On the biaxial strain in the (100) plane required for a given density of Sc2Al3GaN6 (Cm)

The question is at which biaxial strain in the (100) plane the density of Sc2Al3GaN6 (Cm) reaches 4.64 g/cm³, within 0.01 g/cm³. I approached it with PBE calculations in VASP. Runs are possible at -2, -1, 0, +1 and +2 % and at no other settings.

At 0 %, the calculation gives 4.58 g/cm³. At this point the result is too low. It is known that stretching a crystal usually lowers its density, so the search moves to −1 %. This gives 4.65 g/cm³. This agrees with 4.64 g/cm³ within the tolerance, so no further runs are needed.